To find the strain along [001] under uniaxial stress that brings the mean nearest-neighbour distance of Al2GaIn3As3P3 (Cm) to 2.4481 Å (within 0.0008 Å), I ran a series of PBE calculations with CP2K 2026.2. The choice is limited to -3, -2, -1 and 0 %, so any answer has to be one of those.

A first calculation at 0 % comes out at 2.4582 Å.

The value so far is too high. Since stretching a crystal usually moves its atoms apart, the next setting to try is -1 %, and that gives 2.4525 Å.

Drawing a straight line through the last two points puts the target near -1.8 %. The closest setting I can use is -2 %, and it gives 2.4476 Å.

That is within the tolerance, so the search stops here.